We seek, among 11 crystals of space group P3m1, a crystal whose phonon-limited resistivity at 300 K is 12.8 μΩ cm to within 1.0 μΩ cm. Each candidate is calculated in turn using PBEsol in the unnamed plane-wave code. The Fermi velocity of each candidate is known from earlier calculations and is listed below.

| candidate | mean Fermi velocity (×10⁵ m/s) |
|---|---|
| InCuPd2 | 5.50 |
| CuAuPd2 | 4.21 |
| NbVBC | 5.32 |
| TiNbN | 2.86 |
| WMoSiGe | 4.20 |
| TaMoCS | 5.20 |
| AgRhRu2 | 4.08 |
| VMoSiC | 2.52 |
| AlCuAgIr | 6.67 |
| Cu2AgIr | 4.91 |
| TaNbC | 3.45 |

For crystals of space group P3m1, earlier results indicate that the phonon-limited resistivity at 300 K is mostly lower where the Fermi velocity is higher. The choice of candidates follows this trend.

The first candidate is VMoSiC. Its phonon-limited resistivity at 300 K comes out as 52.7 μΩ cm. This result is too high. A crystal with a higher Fermi velocity is tried next. That is InCuPd2, with a Fermi velocity of 5.50 ×10⁵ m/s. It gives 10.7 μΩ cm. Drawing a straight line through the last two points gives a target Fermi velocity of about 5.35 ×10⁵ m/s. The candidate closest to this is NbVBC, with 5.32 ×10⁵ m/s. It yields 12.9 μΩ cm. The condition is satisfied, and the search is complete after three runs.